**Finding the pressure for a set basal-plane product of resistivity and mean free path in MgB2 (P6/mmm)**

This entry finds the pressure at which the basal-plane product of resistivity and mean free path of MgB2 (P6/mmm) reaches 7.78 ×10⁻¹⁶ Ω m², within 0.02 ×10⁻¹⁶ Ω m². Calculations with LDA in VASP 6.6.1 supply each value. Only the settings 0, 5, 10 and 20 GPa are available for this search.

Starting at 10 GPa, the calculation gives 7.93 ×10⁻¹⁶ Ω m². The value is too high, and a single run gives no direction, so the next run uses 20 GPa. It yields 7.77 ×10⁻¹⁶ Ω m².

This result is close enough to 7.78 ×10⁻¹⁶ Ω m², and the search ends after two runs. Interpolation between the runs places exactly 7.78 ×10⁻¹⁶ Ω m² at about 19.37 GPa.